The task is to find the biaxial strain in the (001) plane at which TiNb2WO8 (Pm) has a density of 6.224 g/cm³, within 0.005 g/cm³, using MACE-MPA-0 in MACE. Calculations are available only at the following settings: -0.8, 0, +0.8 and +1.6 %.

The search begins at 0 %, with a result of 6.293 g/cm³. It is known that stretching a crystal usually lowers its density. As the value is too high, the search moves to +1.6 % and obtains 6.223 g/cm³.

The target of 6.224 g/cm³ is thus met within the tolerance, and the search stops here. By interpolation, the setting for exactly 6.224 g/cm³ is about +1.577 %.